Calculations with r2SCAN in VASP 6.6.1 are made for one candidate after another, to find which of 12 point defects in crystals that contain carbon has a defect formation energy of 0.81 eV within 0.20 eV. Earlier calculations give the outward shift of the neighbours of each candidate, listed below.

```
candidate   crystal structure                                                     defect  mean outward shift of neighbours (Å)
Ta2Nb2CN3                P3m1                 Ta vacancy (next to 6 N), cell of 31 atoms                                 0.092
Ti3NbC2                  Imm2                 Ti vacancy (site 3 of 3), cell of 23 atoms                                 0.056
NbSi3C4                   R3m                 Si vacancy (site 1 of 3), cell of 31 atoms                                 0.212
Si3C                     R-3m                Si vacancy (next to 4 Si), cell of 31 atoms                                −0.358
GeC7                    P-43m  Ge-on-C antisite (next to 3 C and 1 Ge), cell of 64 atoms                                 0.237
ZrHf2CN2                P-3m1                          C-on-N antisite, cell of 24 atoms                                −0.012
Si4Ge2SnC3               P3m1           C-on-Ge antisite (site 1 of 2), cell of 30 atoms                                −0.316
Ta2Mo2CN3                P3m1                 Mo vacancy (next to 6 N), cell of 31 atoms                                 0.021
Ti8CN3                  P-4m2                 Ti vacancy (site 3 of 4), cell of 23 atoms                                 0.044
Si2Ge2SnC                P3m1         Sn-on-Ge antisite (next to 4 Si), cell of 24 atoms                                 0.113
Ti3CN2                  P-3m1         Ti vacancy (next to 3 C and 3 N), cell of 23 atoms                                 0.076
MoSiC2                  P-4m2                               Mo vacancy, cell of 31 atoms                                 0.155
```

For point defects in crystals that contain carbon, previous results indicate that the defect formation energy is mostly higher where the outward shift of the neighbours is larger. Candidates are chosen accordingly. The first candidate is the Ti vacancy in Ti8CN3, whose defect formation energy comes out as 4.63 eV. The result exceeds the target, so the search turns to a smaller outward shift of the neighbours. With the C-on-Ge antisite in Si4Ge2SnC3, whose outward shift of the neighbours is −0.316 Å, the value is −1.12 eV. The result falls short of the target, so the search turns to a larger outward shift of the neighbours. With the C-on-N antisite in ZrHf2CN2, whose outward shift of the neighbours is −0.012 Å, the value is 1.48 eV. The search ends here without a match. On the results so far and the rule guiding the search, the sought crystal should have an outward shift of the neighbours between −0.316 Å and −0.012 Å, but none of the untried candidates falls in that range. The nearest result was that of the C-on-N antisite in ZrHf2CN2, at 1.48 eV.